One at a time, 10 crystals that contain tellurium are calculated with PET-OMat-S in UPET until one has a density of 5.559 g/cm³, within 0.100 g/cm³.

For all candidates the mean atomic mass is known beforehand:

| candidate | structure | mean atomic mass (u) |
|---|---|---|
| GePbSb2TeSe4 | Cm | 107.43 |
| Mn4GeTe5 | R-3m | 93.04 |
| ScAgTeS | P1 | 78.12 |
| MgHgPb3Te5 | R3m | 148.45 |
| RbInTe2 | I4/mcm | 113.87 |
| LiVTe2 | R-3m | 78.27 |
| Sn2TeSe | P4/mmm | 111.00 |
| Hg8Te3SeS4 | P3m1 | 137.17 |
| Li2CuTeS3I | Cm | 53.51 |
| Na6SbPTe8 | Amm2 | 81.97 |

For crystals that contain tellurium, earlier results link a higher mean atomic mass to a higher density in most cases, which guides the choice of candidate.

First comes Sn2TeSe, which gives 6.066 g/cm³.

This is more than the target, which points toward a lower mean atomic mass. Mn4GeTe5, with 93.04 u, gives 6.217 g/cm³.

The result for Mn4GeTe5 moved away from the target, against the rule of thumb, so the mean atomic mass is not all that counts. The search goes on. Since the value is too high, we choose LiVTe2, whose mean atomic mass is lower at 78.27 u. Its result is 5.504 g/cm³.

Being close enough to 5.559 g/cm³, this crystal ends the search.